Target: a mean nearest-neighbour distance of 2.611 Å for GaIn3Se3S (P3m1), within 0.003 Å. Setting to vary: share of S replaced by Te. Each value is calculated with PBE+D3(BJ) in VASP. The setting is limited to a fixed set. It can take 0, 33.3, 66.7 and 100 %, and nothing in between.

We start at 100 %. The result is 2.650 Å.

The first run used the setting at one end of the range, and its value came out too high. Only settings on one side remain, so 33.3 % is next. It gives 2.602 Å.

The results at 33.3 % and 100 % bracket the target. We try 66.7 %, which lies between them. The value is 2.618 Å.

The neighbours 33.3 % and 66.7 % enclose the target of 2.611 Å. Still, neither result is within the tolerance. The best available setting is 66.7 %, with 2.618 Å. A linear estimate places the target at roughly 52 %.